The task is to find which of 12 crystals that contain tin has a bulk modulus of 32.83 GPa, within 6.00 GPa. For this, the bulk modulus of one candidate after another is calculated with MACE-MPA-0, using MACE 0.3.16.

Before the search is started, the known values of volume per atom for the candidates are listed, taken from earlier calculations.

| candidate | volume per atom (Å³) |
|---|---|
| GeSnTeS (R3m) | 27.43 |
| SnPb2SeS2 (P3m1) | 27.49 |
| Ru3OsGeSn3 (P1) | 16.68 |
| Ni3Au3Sn2 (Pm) | 16.25 |
| Hf4TiSi2SnO16 (P-4m2) | 12.00 |
| NiCu2Pd3Sn2 (Pmmm) | 15.28 |
| Si5SnPbC5 (Cm) | 15.28 |
| Fe3W3Sn2 (P-6m2) | 15.55 |
| Si3Ge3SnC (Amm2) | 20.11 |
| SnPb2Se4 (Ama2) | 31.06 |
| Ge3Sn3N8 (R-3m) | 11.82 |
| Zr5SnN8 (R-3m) | 13.81 |

The choice of candidates can be guided by earlier results for crystals that contain tin. In those, the bulk modulus was mostly lower when the volume per atom was larger. The calculation is first made for Fe3W3Sn2, giving 136.79 GPa. A larger volume per atom should bring the value down, so GeSnTeS is chosen, with 27.43 Å³. Its result is 34.79 GPa. The crystal that was sought has thus been found.